The task is to find the biaxial strain in the (11-20) plane at which SiC (wurtzite) has a density of 3.239 g/cm³, within 0.009 g/cm³. I use PBE+D4 in VASP for the calculations. I can only run the calculations at -1.6, -0.8, 0, +0.8 and +1.6 %, so the answer must be picked from these settings.

I start at +0.8 % and get 3.189 g/cm³. With the value too low, I look at what we know: stretching a crystal usually lowers its density. This points me to -0.8 %, and that run gives 3.276 g/cm³. According to a linear estimate from the last two runs, about -0.12 % should hit the target. The nearest available choice is 0 %. It yields 3.233 g/cm³. This meets the target of 3.239 g/cm³ within the tolerance, and the search stops.